### Selection by mean nearest-neighbour distance among crystals of space group Cm

The task is to find which of 15 crystals of space group Cm has a mean nearest-neighbour distance of 2.63 Å, within 0.03 Å. The mean nearest-neighbour distance is calculated for one candidate at a time with PET-OMat-S in UPET.

As a guide, the mean atomic mass of each candidate is tabulated below.

```
candidate     mean atomic mass (u)
NbW2CN2                      83.44
MgVAsO6                      27.35
NaLiTiCoO4                   25.09
Co3RhRu                      76.16
AlGaIn3Sb5                  105.00
GaIn2As2P                    80.03
HfIn2SiO7                    49.84
Al5In3N8                     36.96
Ga5SbAs4                     77.01
Mg2GeSnO6                    33.59
Zn3Cd3SeS5                   64.39
Ti2Nb3MoN6                   46.20
AlGa3InSb4As                 91.29
GaIn2AsP2                    72.71
Al2GaAs3                     58.08
```

The choice is guided by a trend seen in earlier results for crystals of space group Cm: where the mean atomic mass is higher, the mean nearest-neighbour distance is mostly larger as well. For Mg2GeSnO6, the first candidate, the calculation gave 1.89 Å. The result falls short of the target. The next candidate is therefore AlGa3InSb4As, whose mean atomic mass is higher at 91.29 u. Its result was 2.64 Å. The result matches the target of 2.63 Å, so this is the crystal that was looked for. The search took two runs.